Search over share of Pt replaced by Pd for a target density in Ni3Pt3SiGe2 (Pm)

For Ni3Pt3SiGe2 (Pm), the share of Pt replaced by Pd is adjusted until the density comes to 12.3 g/cm³, within 0.2 g/cm³. The density is calculated with PBE in CP2K. Runs are available only at 0, 33.3, 66.7 and 100 %.

The first setting is 66.7 %. It gives 10.1 g/cm³.

This is too low. One run does not show which way to go, so a second run is made at 33.3 %. It gives 11.2 g/cm³.

The result is closer but not yet there. A run further on, at 0 %, gives 12.4 g/cm³.

This is within the tolerance of the target, so the search stops.

The runs, interpolated, reach exactly 12.3 g/cm³ at about 2.8 %.